# Tuning the maximum zone-centre phonon frequency without LO shift of TiSiC2 (R3m) by biaxial strain in the (0001) plane

The goal is a maximum zone-centre phonon frequency without LO shift of 752.18 cm⁻¹ for TiSiC2 (R3m), within 1.00 cm⁻¹. The setting varied is the biaxial strain in the (0001) plane. Calculations use PBEsol in GPAW. Runs are possible only at the following settings: -1.5, -0.75, 0, +0.75 and +1.5 %.

A first calculation is made at -1.5 %. It returns 764.88 cm⁻¹.

An extreme setting was used first. Its result is too high. This leaves the settings on one side only. The workflow selects 0 % from them and obtains 752.57 cm⁻¹.

This value lies within the tolerance. The search is complete after two runs.